Finding the strain along [1-100] under uniaxial stress that gives ZrHfN2 (P-6m2) the density we want

For ZrHfN2 (P-6m2), we look for the strain along [1-100] under uniaxial stress that brings the density to 10.28 g/cm³, within 0.01 g/cm³. Each run uses PET-OMat-S in UPET. The settings we can actually compute are -1.6, -0.8, 0, +0.8 and +1.6 %, and that is the full list.

Our first try is at 0 %, and it comes out at 10.35 g/cm³. Right now we are too high. Here the physics helps: stretching a crystal usually lowers its density. That points us to +0.8 %, which gives 10.31 g/cm³. A straight line through the last two runs hits the target at about +1.40 %. The nearest setting we can use is +1.6 %, and it gives 10.26 g/cm³. We end up stuck between +0.8 % and +1.6 %. They are neighbours, and 10.28 g/cm³ lies between their results, yet neither is within the tolerance. +1.6 % comes closest with 10.26 g/cm³. A straight line between the two puts the target at roughly +1.28 %.

This table collects the runs described above, in the order we did them.

| strain (%) | density (g/cm³) |
|---|---|
| 0 | 10.35 |
| 0.8 | 10.31 |
| 1.6 | 10.26 |